Calculations with SevenNet-l3i5 in SevenNet 0.13.0, made for one candidate at a time, are used to identify which of 9 crystals of space group I-4m2 has a maximum zone-centre phonon frequency without LO shift of 500 cm⁻¹, within 30 cm⁻¹.

Each candidate's volume per atom, from earlier calculations, appears in the table below.

| candidate | volume per atom (Å³) |
|---|---|
| Li2YInO4 | 12.2 |
| Al2InSb3 | 32.3 |
| BeHg2Te2Se | 29.6 |
| LaSiGe | 23.1 |
| HfSi2SnO8 | 11.0 |
| Ti2Al3N3O4 | 11.1 |
| TiSi2SnO8 | 10.5 |
| TaAlSi2O8 | 10.0 |
| ZrSi2SnO8 | 11.2 |

Guided by earlier results for crystals of space group I-4m2, in which a larger volume per atom mostly came with a lower maximum zone-centre phonon frequency without LO shift, the search picks its candidates accordingly. For the first candidate, HfSi2SnO8, the maximum zone-centre phonon frequency without LO shift comes out as 968 cm⁻¹. Since the result exceeds the target, the next candidate is LaSiGe, with a larger volume per atom of 23.1 Å³. Its result is 334 cm⁻¹. Too low a result leads to Li2YInO4, a candidate with a smaller volume per atom (12.2 Å³). The calculation gives 493 cm⁻¹. This crystal is therefore the one sought, and the search ends.